At which biaxial strain in the (001) plane does the density of Al3In3Sb5As (Pmm2) reach 4.93 g/cm³, within 0.01 g/cm³? Calculations with PBEsol in the unnamed plane-wave code answer this. We can compute the crystal only at -1, 0, +1 and +2 %.

A first calculation at 0 % yields 5.02 g/cm³.

So far the result is too high, and physics points the way: stretching a crystal usually lowers its density. The search therefore tries +2 % and obtains 4.93 g/cm³. That meets the target of 4.93 g/cm³ within the tolerance, so no further runs are needed.